We have 11 crystals that contain niobium and want the one whose formation energy is -1.643 eV/atom, give or take 0.100 eV/atom. Each candidate is calculated separately with LDA in VASP. Previous calculations have already provided the mean nearest-neighbour distance of all candidates, as shown here:

| candidate | mean nearest-neighbour distance (Å) |
|---|---|
| NbWMo2 (P2/m) | 2.7190 |
| TaNbW2Se8 (Cmmm) | 2.4840 |
| TiNbSi4 (F222) | 2.5241 |
| NbAlRu2 (Heusler) | 2.6374 |
| Zr3NbO8 (Pmm2) | 2.0598 |
| HfNb2VN4 (P2/m) | 2.1346 |
| ZrNbO4 (P2_1) | 2.0513 |
| HfNbV2Se8 (P2/m) | 2.4645 |
| ZrNb2CN2 (P3m1) | 2.2161 |
| NbAl6Mo (P-6m2) | 2.7450 |
| NbVGa6 (C2/m) | 2.5922 |

Looking at earlier results for crystals that contain niobium, the ones with a larger mean nearest-neighbour distance mostly show a higher formation energy, so the mean nearest-neighbour distance serves as a guide in the choice. Starting with ZrNb2CN2, the result is -1.281 eV/atom. We are above the target, so I chose HfNb2VN4, which has a smaller mean nearest-neighbour distance (2.1346 Å). The calculation gives -1.593 eV/atom. HfNb2VN4 meets the target with -1.593 eV/atom, after two runs.